# Search over strain along [111] under uniaxial stress for a target uniaxial stress of TiAlMo6 (Pm-3)

Task: find the strain along [111] under uniaxial stress at which TiAlMo6 (Pm-3) has a uniaxial stress of -2.94 GPa ± 0.60 GPa, using RPBE in SIESTA. Runs can be done only at -3, -1.5, +1.5 and +3 %.

Starting point: +3 %, giving 5.40 GPa. So far the result is too high, and more stretching needs more tensile stress. The search therefore moves to +1.5 % and obtains 2.71 GPa. A straight line through the last two results points to roughly -1.7 %. We take -1.5 %, the nearest setting available, and get -2.90 GPa. The result is close enough to -2.94 GPa, and the search ends here.

Table of the runs described above, in the order made:

| strain (%) | uniaxial stress (GPa) |
|---|---|
| 3 | 5.40 |
| 1.5 | 2.71 |
| -1.5 | -2.90 |